Screening crystals of four elements by density

Among 15 crystals of four elements, one with a density of 12.611 g/cm³ within 0.200 g/cm³ is the goal. We compute the density candidate by candidate with LDA in SIESTA. For every candidate, the mean atomic mass is available beforehand and appears in the table below.

| candidate | structure | mean atomic mass (u) |
|---|---|---|
| AgAu2PSe4 | I-42m | 106 |
| Ti4NbC2N3 | R3m | 35 |
| PbAs2Te2S2 | R3m | 97 |
| GaB2As2P | P3m1 | 45 |
| TiVCN | R3m | 31 |
| AlB2Sb2As | P3m1 | 61 |
| GeSnSeS3 | P3m1 | 61 |
| InCu3Au3Sn | Pmm2 | 127 |
| Mg2Al2Te2S3 | P-3m1 | 50 |
| Zn3Cd3Te5Se | P3m1 | 104 |
| ZrHf2TiS8 | P2/m | 63 |
| Sc2GaInS6 | R3 | 47 |
| HfTi2NiSi4 | Pm | 56 |
| TiWSeS3 | P3m1 | 68 |
| Mn6GaSnC2 | P4/mmm | 54 |

The choice follows a trend from earlier results for crystals of four elements: those with a higher mean atomic mass mostly have a higher density.

A calculation for Sc2GaInS6, the first candidate, yields 3.883 g/cm³. That is too low, so the next candidate has a higher mean atomic mass: InCu3Au3Sn, at 127 u. It gives 12.607 g/cm³. This crystal fits the target of 12.611 g/cm³, and the search concludes after two runs in total.